The task is to find the share of Al replaced by Ga at which AlH3 (Fd-3m) has a mean nearest-neighbour distance of 1.720 Å, to within 0.001 Å. Calculations with PBEsol, run in ABINIT, are used for this. Only the settings 0, 25, 50, 75 and 100 % can be computed.

The first run, at 100 %, gives 1.740 Å. An extreme setting was used first, and the value it produced is above the target. Because no setting lies further out, the search proceeds inward to 75 %, which gives 1.737 Å. The change was in the right direction but too small. Going on to 50 % gives 1.732 Å. The direction was right, but the value is still short of the target. A run further along, at 25 %, gives 1.727 Å. Since the last step did not go far enough, the search proceeds to 0 %, where the result is 1.721 Å. Since this value is within the tolerance, no further run is needed. In total, the search took five runs.